Which of 14 crystals that contain chromium has a shear modulus of 87.2 GPa, to within 5.0 GPa? The shear modulus is calculated for one candidate at a time, with SevenNet-l3i5 in SevenNet. Earlier calculations have already provided the mean nearest-neighbour distance for all the candidates, which are listed here.

```
candidate    structure  mean nearest-neighbour distance (Å)
CrNi3            P-6m2                               2.4904
CrFeCoMo3B4         Pm                               2.0819
CrCoTe2          P-3m1                               2.6955
TiCrN2            Pmm2                               2.0551
TaCrN2           P-3m1                               2.0903
CrMoN2           P-3m1                               2.1102
HfTi4CrN6         P3m1                               2.1186
NbCrWN3            R32                               2.1253
TiCrCoNiSb2        R3m                               2.5215
Rb2NaCrF6        Fm-3m                               2.2117
CrW3B8            P3m1                               1.9246
Rb2CrAgF6        Fm-3m                               2.2415
TiCrNi2Sb2         R3m                               2.5635
CrMoN2              Cc                               2.0647
```

To guide the choice, we rely on earlier results for crystals that contain chromium: where the mean nearest-neighbour distance is larger, the shear modulus is mostly lower.

We start with CrMoN2 (P-3m1). Its shear modulus is calculated to be 117.2 GPa. The value lies above the target, and the next choice is therefore Rb2NaCrF6, with a larger mean nearest-neighbour distance of 2.2117 Å. Its result is 21.9 GPa. A straight line through the last two results puts the target at a mean nearest-neighbour distance of about 2.1422 Å. Of the remaining candidates, NbCrWN3 comes nearest (2.1253 Å), and it gives 86.9 GPa. This is the crystal we were looking for, so the search stops here.